Which biaxial strain in the (0001) plane brings the effective electron mass of WMoS4 (P-6m2) to 0.53 mₑ, within 0.01 mₑ? The answer is sought with PBEsol+SOC in GPAW. Each crystal structure had been relaxed with PBE+D3(BJ) beforehand. Calculations are available only at the following settings: -2.4, -1.2, 0 and +2.4 %.

Starting at +2.4 %, the run gives 0.61 mₑ.

Starting at an extreme setting gave a value above the target. The remaining candidates therefore all lie on one side, and 0 % is tried next. The result is 0.53 mₑ. With this value inside the tolerance, no further runs are needed.